A target volume per atom among crystals that contain sodium

The question is which of 13 crystals that contain sodium has a volume per atom of 21.14 Å³, within 0.70 Å³. The volume per atom is calculated one candidate at a time with LDA in CP2K 2026.2.

For every candidate, the mean atomic mass is known in advance. It is listed below.

```
candidate          mean atomic mass (u)
Na3Sb (P6_3/mmc)                  47.68
NaInSe2 (I4/mcm)                  73.94
NaYBi6 (P4/mmm)                  170.72
Na3SbS4 (I-43m)                   39.87
NaTlO2 (R-3m)                     64.84
Na3In2CoO6 (C2/m)                 37.79
Na2Mn2CS (P4mm)                   33.32
Na2In3AgS6 (C2/m)                 57.56
NaTiS2 (R-3m)                     33.74
Na3AsS4 (I-43m)                   34.02
NaNiO2 (C2/m)                     28.42
Na3PS4 (I-43m)                    28.52
NaTlSe2 (R-3m)                    96.33
```

Among crystals that contain sodium, a higher mean atomic mass mostly goes with a larger volume per atom. The search uses this rule to choose the next candidate. The search begins with NaYBi6, which gives a volume per atom of 28.50 Å³. Too high, so we move to a lower mean atomic mass. The candidate is NaTlSe2, at 96.33 u. The calculation yields 24.31 Å³. The target is estimated at a mean atomic mass of about 40.05 u by a straight line through the last two points, and Na3SbS4, with 39.87 u, is the closest remaining choice. It gives 21.39 Å³. This matches the target of 21.14 Å³ within the tolerance. It is the crystal that was sought.